For Ni3Pd2Pt3Si4 (Pm), the share of Pt replaced by Ir is to be found at which the density equals 11.347 g/cm³ within 0.010 g/cm³. To this end, a series of calculations is performed in the unnamed code with PBE. Runs were possible at 0, 33.3, 66.7 and 100 % only, and the discussion below is confined to these settings.

A first run is made at 66.7 %, yielding 11.274 g/cm³. The result is too low. Since one run alone does not indicate the direction in which to proceed, a further calculation follows at 33.3 %, which yields 11.198 g/cm³. The straight line defined by the last two results crosses the target at roughly 99 %. The run at 100 %, the nearest setting, gives 11.347 g/cm³. This is sufficiently close to the target value of 11.347 g/cm³, and the search ends here.